### Lattice parameter c of CsLiBrCl (R3m) as a function of pressure

At which pressure does the lattice parameter c of CsLiBrCl (R3m) reach 22.80 Å, to within 0.01 Å? Calculations with PBE in VASP answer this. The available settings are 0, 0.5, 1 and 1.5 GPa, and no others.

At 0 GPa, the first calculation gives 22.98 Å. So far the result is too high. It is known that pressure usually shortens the lattice parameters. The search therefore moves to 1 GPa, which gives 22.82 Å. The last step went the right way but not far enough. Next is 1.5 GPa, which gives 22.76 Å. No setting meets the tolerance. The target of 22.80 Å lies between the results for 1 GPa and 1.5 GPa, which are neighbouring settings, but neither is close enough. The nearer is 1 GPa, at 22.82 Å. A straight line between the two results reaches 22.80 Å at about 1.17 GPa.

Summary of every run, earliest first.

```json
[
  {"pressure (GPa)": 0, "c (Å)": 22.98},
  {"pressure (GPa)": 1, "c (Å)": 22.82},
  {"pressure (GPa)": 1.5, "c (Å)": 22.76}
]
```